### Finding a crystal with a chosen effective electron mass among crystals that contain beryllium

The question is which of 14 crystals that contain beryllium has an effective electron mass of 0.40 mₑ, within 0.02 mₑ. The effective electron mass is calculated with PBEsol in VASP, one candidate at a time. From earlier calculations we already know the band gap of each candidate:

```json
[
  {"candidate": "Zn3Be2O5 (Imm2)", "band gap (eV)": 1.763},
  {"candidate": "Zn4Be2Te2Se3S (Cm)", "band gap (eV)": 0.981},
  {"candidate": "KBe2BO3F2 (R32)", "band gap (eV)": 6.164},
  {"candidate": "Be7HgTe8 (Pm)", "band gap (eV)": 1.036},
  {"candidate": "Be4Se3O (P-43m)", "band gap (eV)": 1.438},
  {"candidate": "BeCd3Se2S2 (P3m1)", "band gap (eV)": 0.843},
  {"candidate": "BeCd2Se3 (I-4m2)", "band gap (eV)": 1.024},
  {"candidate": "BeAl2SiAs4 (I-42m)", "band gap (eV)": 1.046},
  {"candidate": "Zn3Be2TeS4 (R3m)", "band gap (eV)": 1.382},
  {"candidate": "Zn2BeS3 (P3m1)", "band gap (eV)": 2.746},
  {"candidate": "Ba2BeO3 (Cmce)", "band gap (eV)": 2.903},
  {"candidate": "Mg3Be2O5 (Imm2)", "band gap (eV)": 4.054},
  {"candidate": "BeAg2SiS4 (P1)", "band gap (eV)": 1.622},
  {"candidate": "Na2BeO2 (I4/mmm)", "band gap (eV)": 2.385}
]
```

Among crystals that contain beryllium, a larger band gap has mostly gone together with a larger effective electron mass in earlier results, and we can use that to pick candidates.

First up is BeAl2SiAs4, with an effective electron mass of 0.35 mₑ.

To bring the value up, the next candidate needs a larger band gap. That is Be4Se3O, with 1.438 eV, which gives 0.37 mₑ.

Fitting a straight line to the last two results gives a band gap of about 2.026 eV. The remaining candidate closest to that is Zn3Be2O5 (1.763 eV), and it comes out at 0.31 mₑ.

Contrary to the rule of thumb, Zn3Be2O5 ends up further from the target, so other things besides the band gap matter. We are below the target, so I chose Zn2BeS3, which has a larger band gap (2.746 eV). The calculation gives 0.22 mₑ.

So Zn2BeS3 didn't follow the trend. Its result is further off, and the band gap is evidently not all that counts. We are below the target, so I chose Mg3Be2O5, which has a larger band gap (4.054 eV). The calculation gives 0.39 mₑ.

So this crystal is the one, found after five runs.